Selecting among crystals that contain gallium by band gap

This section records a search among 12 crystals that contain gallium for one with a band gap of 1.189 eV, with a tolerance of 0.100 eV. Candidates are calculated one after another with PBE+D4 using CP2K. Each structure had first been relaxed with PBEsol.

For every candidate, the mean atomic mass is known in advance:

| candidate | structure | mean atomic mass (u) |
|---|---|---|
| Al5Ga2InAs6N2 | Pm | 54.17 |
| GaIn2P3 | Cm | 65.38 |
| GaInSb2 | Cm | 107.02 |
| GaIn2AsP2 | Imm2 | 72.71 |
| AlGaIn3As5 | Cm | 81.58 |
| Al3GaIn8P12 | P1 | 60.04 |
| ZnGa2Te4 | I-4 | 102.18 |
| Ga3InAs4 | Cm | 77.96 |
| GaIn2SbP2 | P3m1 | 80.51 |
| Al2Ga2As3P | Cm | 56.14 |
| Al3Ga5N8 | Cm | 33.85 |
| GaAlN2 | R3m | 31.18 |

Earlier results for crystals that contain gallium show that those with a higher mean atomic mass mostly have a smaller band gap. This trend, which holds for crystals that contain gallium, guides the choice of candidates. The first calculation, for GaAlN2, yields 2.738 eV. Since the result exceeds the target, GaIn2P3 is chosen next for its higher mean atomic mass of 65.38 u. Its value is 0.791 eV. A straight line through the last two results puts the target at a mean atomic mass of about 58.39 u. Of the candidates left, Al3GaIn8P12 comes closest (60.04 u), and it gives 1.136 eV. This crystal matches the target within the tolerance and is the one sought.